# Pressure needed for the target density of Hf2TiPb3O9 (P4/mmm)

This report tracks a search for the pressure that brings the density of Hf2TiPb3O9 (P4/mmm) to 10.026 g/cm³ within 0.030 g/cm³, using PBE in VASP. Runs are possible only at 0, 4, 8 and 12 GPa.

Run 1 at 0 GPa gives 9.420 g/cm³. So far the result is too low, and pressure raises the density. The search therefore moves to 4 GPa, giving 9.638 g/cm³.

The last two runs, joined by a straight line, point to about 11.1 GPa. The nearest setting available is 12 GPa, which gives 10.030 g/cm³. The target, 10.026 g/cm³, is met within tolerance. Search complete.